## Target transverse speed of sound: a search through crystals of three elements

Task: find which of 10 crystals of three elements had a transverse speed of sound of 1.1 km/s, within 0.1 km/s. The transverse speed of sound was calculated with MACE-MPA-0 in MACE, one candidate at a time.

Earlier calculations had given the mean nearest-neighbour distance for every candidate. These values are listed below.

| candidate | mean nearest-neighbour distance (Å) |
|---|---|
| Fe2CoPt (Pmmm) | 2.563 |
| Co4WMo3 (P-6m2) | 2.603 |
| MnFeNi6 (Pmm2) | 2.490 |
| AlGa5N6 (P31m) | 1.938 |
| Na3Li5Se4 (P-43m) | 2.731 |
| WMoO6 (P4/mmm) | 1.927 |
| CsBaI3 (Cmcm) | 3.559 |
| Y3In2N5 (R-3m) | 2.408 |
| IrRuSi2 (P2_1) | 2.465 |
| Lu2ZnS4 (spinel) | 2.478 |

Earlier results for crystals of three elements showed that those with a larger mean nearest-neighbour distance mostly had a lower transverse speed of sound. This guided the choice of candidates.

The first crystal calculated was Lu2ZnS4, with a result of 2.3 km/s.

Since the value was too high, the next candidate needed a larger mean nearest-neighbour distance. Na3Li5Se4, at 2.731 Å, was run and gave 2.3 km/s.

The last result was above the target. Next was CsBaI3, chosen for its larger mean nearest-neighbour distance of 3.559 Å, and it gave 1.1 km/s.

Its result lay within the tolerance, so this was the crystal looked for. The search ended after three runs.